Target: a volume per atom of 17.17 Å³ for Ag (fcc), within 0.02 Å³. Setting varied: biaxial strain in the plane normal to [001]. Method: r2SCAN in the unnamed plane-wave code. Values are available at -1.12, 0, +1.43 and +4.88 %. Other settings have no entries.

The first run, at 0 %, gives 17.30 Å³. Because stretching a crystal usually gives it more volume, a value that is too high calls for a move to −1.12 %. The run with −1.12 % gives 17.18 Å³. This matches the target of 17.17 Å³ within the tolerance. The search stops after two runs.